## A target formation energy among crystals of space group Pmmm that contain oxygen

The task is to find, among 8 crystals of space group Pmmm that contain oxygen, a crystal whose formation energy is -2.8172 eV/atom within 0.0600 eV/atom. The calculations use r2SCAN in GPAW 26.7.0. They are done one candidate at a time.

For each candidate, earlier calculations provide the volume per atom. These values are collected below.

| candidate | volume per atom (Å³) |
|---|---|
| HfTiO4 | 11.6 |
| ZrHf2TiO8 | 12.1 |
| TaNbO4 | 11.7 |
| HfTi2NbO8 | 11.3 |
| Si3GeO8 | 8.2 |
| TiNbW2O8 | 11.1 |
| GeSn3O8 | 11.4 |
| TaRuO4 | 11.2 |

Earlier results for crystals of space group Pmmm that contain oxygen show a trend. Those with a larger volume per atom mostly have a lower formation energy. We use this to guide the choice.

We calculate ZrHf2TiO8 first. Its formation energy is -3.5950 eV/atom. The result is too low. TiNbW2O8 has a smaller volume per atom, namely 11.1 Å³. It comes out at -2.4666 eV/atom. Linear estimate from the last two results: volume per atom about 11.4 Å³. Closest remaining candidate GeSn3O8 (11.4 Å³) gives -1.8171 eV/atom. This goes against the rule of thumb: GeSn3O8 lies further from the target. The volume per atom alone does not decide the outcome. We go on. We are above the target. We pick a crystal with a larger volume per atom. That is TaNbO4, with 11.7 Å³, and it gives -2.7894 eV/atom. This crystal is the one sought. The search took four runs.